**Searching crystals of space group Pm for a target density**

Find one of 12 crystals of space group Pm whose density is 6.8 g/cm³, within 0.1 g/cm³. You compute the candidates one after another using PBE+D3(BJ) in VASP. The table below lists the mean atomic mass of every candidate, which is already known.

<table>
<tr><th>candidate</th><th>mean atomic mass (u)</th></tr>
<tr><td>Bi4Te3Se2S</td><td>141</td></tr>
<tr><td>W2Sn2SeS7</td><td>76</td></tr>
<tr><td>GeSnSeS3</td><td>61</td></tr>
<tr><td>AlInSbN</td><td>69</td></tr>
<tr><td>GaIn3Se4</td><td>91</td></tr>
<tr><td>HfVSe3S</td><td>83</td></tr>
<tr><td>SnTeSe</td><td>108</td></tr>
<tr><td>HfSnTe3S</td><td>119</td></tr>
<tr><td>W4Se7S</td><td>110</td></tr>
<tr><td>NbW3Te4SeS3</td><td>111</td></tr>
<tr><td>Sb2P2Te3Se3</td><td>93</td></tr>
<tr><td>NbMoS4</td><td>53</td></tr>
</table>

Among crystals of space group Pm, those with a higher mean atomic mass mostly have a higher density in earlier results, and this guides our choice.

NbMoS4 comes first, with a density of 5.0 g/cm³. That is too low, so the next candidate has a higher mean atomic mass: HfVSe3S, with 83 u. It gives 6.6 g/cm³. A linear estimate from the last two results points to a mean atomic mass near 87 u. The closest remaining candidate is GaIn3Se4 (91 u), which yields 5.4 g/cm³. The rule of thumb fails for GaIn3Se4, whose result lies further from the target. Other factors besides the mean atomic mass matter, and the search continues. To raise the value, you take HfSnTe3S, with a higher mean atomic mass (119 u), and obtain 6.8 g/cm³. That matches the target of 6.8 g/cm³, and the search ends after four runs.